**Crystals of space group R3m: screening by volume per atom**

Among 13 crystals of space group R3m, the one with a volume per atom of 26.4 Å³, within 0.6 Å³, is sought. Candidates are calculated one after another with PET-OMat-S+D3(BJ), using UPET. The candidates and their known mean atomic mass are listed below.

```
candidate   mean atomic mass (u)
Ga2AsP                        61
Al6GaSbAs6                    57
AlInAs2                       73
ZnO                           41
MgZnO2                        30
InBi3S6                       93
MgCdSe2                       74
Zn3Cd2SeS4                    63
Al4GaAs4P                     51
ZrCl2                         54
Al4GaAs5                      55
CdSnTe2                      122
Hg2BrN                       124
```

Among crystals of space group R3m, earlier calculations indicate that those with a higher mean atomic mass generally also have a larger volume per atom, and the selection was made on this basis.

Starting with ZnO, the calculated value is 12.1 Å³.

The value falls short of the target. The next candidate therefore has a higher mean atomic mass: CdSnTe2, at 122 u, which gives 34.8 Å³.

A linear estimate from the last two results places the target near a mean atomic mass of 92 u. The closest remaining candidate is InBi3S6 (93 u), which gives 24.7 Å³.

The search ended without a result. On the evidence of the computed values and the rule that guided the selection, the sought crystal would have a mean atomic mass between 93 u and 122 u, but none of the remaining untried candidates falls within that range. The closest value obtained was that of InBi3S6, at 24.7 Å³.